Among 9 films with (100) faces, we look for an electron affinity of 4.77 eV, within 0.09 eV. Calculations with optB88-vdW in SIESTA 5.4.2 test the candidates one after another. The geometry was not relaxed here. That step used r2SCAN beforehand. Each candidate has a known band gap. These values come from earlier calculations and are listed below.

\begin{tabular}{lrrr}
\hline
candidate & crystal structure & film & band gap (eV) \\
\hline
LiC(100) & Immm & 7.3 Å & 3.5 \\
Ge(100) & P4\_32\_12 & 5.9 Å, H-capped & 1.4 \\
AlGa4As5(100) & Imm2 & 6.0 Å & 0.4 \\
YClO(100) & P4/nmm & 5.8 Å & 3.8 \\
Mg2Cd2HgTeSe4(100) & C2 & 4.8 Å & 1.4 \\
AlGa2Sb3(100) & Imm2 & 6.5 Å & 0.2 \\
Sr2TiSnO6(100) & P4/mbm & 8.5 Å & 2.2 \\
AlIn2As3(100) & I-4m2 & 10.5 Å & 0.9 \\
LaZnSbO(100) & P4/nmm & 8.4 Å & 0.6 \\
\hline
\end{tabular}

For films with (100) faces, earlier results help. When the band gap is larger, the electron affinity is mostly smaller. The choice follows this trend.

For Ge(100), the first candidate, the calculation gives 3.89 eV.

Too low. We move to a smaller band gap and pick AlGa4As5(100) (0.4 eV). The result is 4.77 eV.

This is within the tolerance. It is the crystal we were looking for.